This memo describes a search for the biaxial strain in the (001) plane at which ZrTiPb2O6 (I4mm) has a mean nearest-neighbour distance of 2.058 Å, with a tolerance of 0.002 Å. The calculations use PET-OMAD-S in UPET. Calculations are available only at the following settings: -2, -1, 0, +1 and +2 %.

An initial run is made at 0 % and gives 2.048 Å. The value so far is too low. Since stretching a crystal usually moves its atoms apart, the next run uses +1 %, which gives 2.058 Å. The result is close enough to the target, and the search stops after two runs.